Calculations with WC in SIESTA are made one candidate at a time, to find which of 8 crystals of space group P-4m2 that contain nitrogen has a band gap of 0.4 eV, within 0.1 eV. Each candidate comes with a known mean atomic mass, shown in the following table.

```
candidate  mean atomic mass (u)
ScAlN2                       25
In4Sb3N                     105
In2PN                        69
GaAlN2                       31
GaInN2                       53
ScGaN2                       36
B2AsN                        28
YGaN2                        47
```

For crystals of space group P-4m2 that contain nitrogen, earlier calculations suggest that the band gap is mostly smaller when the mean atomic mass is higher. The choice of candidates follows that trend.

Starting with ScGaN2, the calculation gives 1.9 eV.

Since the value is above the target, In2PN follows, its mean atomic mass of 69 u being higher. It returns 0.0 eV.

By a linear estimate from the last two results, the target lies near a mean atomic mass of 62 u. The closest remaining candidate is GaInN2, at 53 u, which yields 0.3 eV.

This is the crystal the search was looking for, found after three runs.